### Setting the biaxial strain in the (001) plane so that Ti4VCN4 (Immm) has the required strain normal to the plane

Problem: at which biaxial strain in the (001) plane does the strain normal to the plane of Ti4VCN4 (Immm) reach -0.5 %, to within 0.1 %? This is answered by calculations with r2SCAN in VASP. Only -1.6, -0.8, +0.8 and +1.6 % may be used as settings for the runs.

A first calculation at -1.6 % yields 1.0 %. The current result is too high. Given that a crystal that is stretched in a plane usually gets thinner across it, -0.8 % is the sensible next choice, and it yields 0.5 %. Linearly, the target would lie at about +0.80 %. The closest setting available is +0.8 %. It gives -0.5 %. This falls within the tolerance, which ends the search.